Here we ask which of 10 crystals that contain silicon comes within 0.01 states/eV per atom of a density of states near the Fermi level of 0.47 states/eV per atom. Calculations with BLYP in SIESTA are run for one candidate after another. The crystal structures had been relaxed beforehand with PBE.

The mean atomic mass of the candidates is already available and is listed here.

| candidate | mean atomic mass (u) |
|---|---|
| Pt2SiGe (P2_1/m) | 122.7 |
| TaWSi4 (C2/m) | 79.5 |
| WMoSi2Ge2 (C2/m) | 80.2 |
| TiTaSi2C4 (P3m1) | 41.6 |
| NiPtIr2Si4 (Pm) | 93.8 |
| CrCo2Si (Heusler) | 49.5 |
| CaAu2Si2 (I4/mmm) | 98.0 |
| PtIrSiGe (Pm) | 122.0 |
| Co2PtRuSi4 (R-3m) | 65.8 |
| NbV2Si6 (C222) | 40.4 |

Earlier results show that, for crystals that contain silicon, the density of states near the Fermi level is mostly lower where the mean atomic mass is higher. This is the rule we use to pick candidates.

We begin with NiPtIr2Si4, which gives 0.21 states/eV per atom. We are too low, which points to a crystal with a lower mean atomic mass. With 40.4 u, NbV2Si6 fits, and it gives 0.51 states/eV per atom. Joining the last two results with a straight line points to a mean atomic mass of about 47.5 u. Among the remaining crystals, CrCo2Si is closest with 49.5 u. It yields 0.55 states/eV per atom. CrCo2Si did not behave as the rule of thumb suggested: its result moved away from the target. So the mean atomic mass is not the whole story, and we keep searching. We are too high, which points to a crystal with a higher mean atomic mass. With 79.5 u, TaWSi4 fits, and it gives 0.24 states/eV per atom. Drawing a straight line through the last two results, we expect the target near a mean atomic mass of 57.2 u. The closest remaining candidate is Co2PtRuSi4, at 65.8 u, which gives 0.47 states/eV per atom. This is the crystal we were looking for.